Target: a mean nearest-neighbour distance of 2.96 Å for CaMg2Sb2 (P-3m1), give or take 0.01 Å. The setting to find is the biaxial strain in the (0001) plane. Calculations are done with MS2 in VASP. The available settings are -1.5, -0.75, 0, +0.75 and +1.5 %. There are no runs at any other setting.

The first calculation, at 0 %, yields 2.93 Å. Current value: too low. The physics says that stretching a crystal usually moves its atoms apart, so the next setting is +1.5 %, and it yields 2.96 Å. That is within the tolerance, so the search stops here.